I want to find, among 9 crystals of space group R3m that contain nitrogen, one with a minimum optical phonon frequency of 110.81 cm⁻¹ within 3.00 cm⁻¹. Each candidate is calculated separately with PBEsol in the unnamed code.

From earlier calculations, the candidates have the following bulk moduli.

```
candidate  bulk modulus (GPa)
Al5AsP3N                   91
Sc3AlInN5                 213
Nb3CN                     269
TaMoCN                    305
Ga8As4P3N                  80
Ga5AsP3N                   88
Ga2In5N7                  145
GaInSbN                    71
In5AsP3N                   69
```

In earlier results for crystals of space group R3m that contain nitrogen, the minimum optical phonon frequency is mostly higher when the bulk modulus is higher. This tells me which candidate to try.

I start with In5AsP3N, whose minimum optical phonon frequency comes out as 32.55 cm⁻¹. To bring the value up I need a higher bulk modulus, so I calculate Sc3AlInN5 (213 GPa) and find 101.74 cm⁻¹. The value is too low, so the next candidate is Nb3CN, with a higher bulk modulus of 269 GPa. It yields 109.85 cm⁻¹. This is the crystal I was looking for, found after three runs.